A crystal with a set mean nearest-neighbour distance, chosen from crystals of space group P-3m1

The mean nearest-neighbour distance of 11 crystals of space group P-3m1 is calculated one by one with SevenNet-l3i5 in SevenNet 0.13.0 until one comes within 0.020 Å of 2.205 Å. The candidates are listed below together with their known mean atomic masses.

```
candidate   mean atomic mass (u)
Nb2CN                      52.96
AlCo2                      48.28
IrRu6                     114.09
TiTa2C3                    74.30
Hf2TiN3                    74.48
Sc2O3                      27.58
Li2MnN2                    19.37
FeCo5                      58.42
TiNb2N3                    45.95
ZrTi2Pb3O9                 63.50
MnCdTe2                   105.64
```

In earlier results for crystals of space group P-3m1, a larger mean nearest-neighbour distance is mostly found together with a higher mean atomic mass. This helps in picking the next candidate.

1. IrRu6 is calculated first. Its mean nearest-neighbour distance is 2.668 Å.
2. This is above the target, and TiTa2C3 is chosen next for its lower mean atomic mass of 74.30 u. It yields 2.215 Å.

This is the crystal sought, since its result meets the target of 2.205 Å.